Our target is a transverse speed of sound of 2.471 km/s, within 0.070 km/s, among 11 crystals that contain silicon. Candidates are calculated one at a time with SevenNet-0 in SevenNet.

The mean nearest-neighbour distance of each candidate is known from earlier calculations and is listed below.

```
candidate    structure  mean nearest-neighbour distance (Å)
TaSi7C8            R3m                                1.901
WSiC2           Pmc2_1                                1.900
Ba3Cd3SiGe2        R32                                3.013
NiPtSi           I-4m2                                2.403
Cu4SiSnO8         C2/m                                1.907
HfZn4SiO8          I-4                                1.851
ZrWSi2          Pmc2_1                                2.581
NiPt3Si4        P2_1/m                                2.390
Zn2SiSnAs4        Ama2                                2.445
BaAuSi2Ge         I4mm                                2.735
Si5Ge3           P-43m                                2.389
```

We are guided by earlier results for crystals that contain silicon, in which a larger mean nearest-neighbour distance mostly came with a lower transverse speed of sound.

We begin with Zn2SiSnAs4, whose transverse speed of sound comes out at 1.689 km/s. Being below the target, this calls for a candidate with a smaller mean nearest-neighbour distance. Cu4SiSnO8, at 1.907 Å, gives 2.458 km/s. This is within the tolerance of the target value, so this crystal is the one we were looking for, found after two runs.